Task: find the biaxial strain in the (001) plane at which YNiSb (half-Heusler) has a band gap of 0.23 eV, give or take 0.01 eV. Each run uses HSEsol in VASP 6.6.1. The geometries come from an earlier relaxation with PBEsol. Runs are only possible at 0, +1.2, +2.4 and +3.6 %.

We start at 0 %. The result is 0.47 eV. The first setting was the outermost one available. Its value was too high. So the remaining choices all lie on one side. We try +2.4 % next and obtain 0.30 eV. A straight line through the last two runs reaches the target at about +3.4 %. The nearest setting available is +3.6 %. It gives 0.22 eV. This is within the tolerance, so the search ends.